### VPtTe4 (P2/m): matching a target mean nearest-neighbour distance by adjusting the biaxial strain in the (001) plane

The question here is at which biaxial strain in the (001) plane the mean nearest-neighbour distance of VPtTe4 (P2/m) reaches 2.6901 Å, within 0.0005 Å. We answer it with PBE+D3(BJ) calculations in VASP. Runs can be done at -3, -2, -1 and 0 %, but not at any setting in between or beyond.

The first run, at −3 %, gives 2.6835 Å. Physics helps here: stretching a crystal usually moves its atoms apart. As the current value is too low, we move to −1 %. The result is 2.6902 Å. This lies within the tolerance, and we stop here after two runs. Between the runs, an interpolated estimate for exactly 2.6901 Å is about −1.03 %.